Which biaxial strain in the (001) plane yields a density of states near the Fermi level of 1.772 states/eV per atom (within 0.005 states/eV per atom) for Ni5Au2 (C2/m)? We answer with PBEsol calculations in SIESTA. The structures come from a prior relaxation with PBE. The set of possible settings consists of -3, -2, -1 and 0 % and nothing in between.

The first run, at -2 %, gives 1.711 states/eV per atom.
That is too low, and one run does not show which way to go, so we try 0 %. It gives 1.773 states/eV per atom.
With this run the target 1.772 states/eV per atom is met within the tolerance. The search is complete after two runs.